**Finding the share of Cd replaced by Lu at which CdS (rock salt) reaches a wanted lattice parameter a**

We look for the share of Cd replaced by Lu at which CdS (rock salt) has a lattice parameter a of 5.482 Å (to within 0.001 Å), using r2SCAN in the unnamed code. Runs can be performed at 0, 3.7, 6.25 and 12.5 %, but not at any intermediate setting.

A first run at 6.25 % gives 5.470 Å. That is below the target. A second run, at 12.5 %, gives 5.482 Å and shows the direction. This is within the tolerance, so the search ends here after two runs.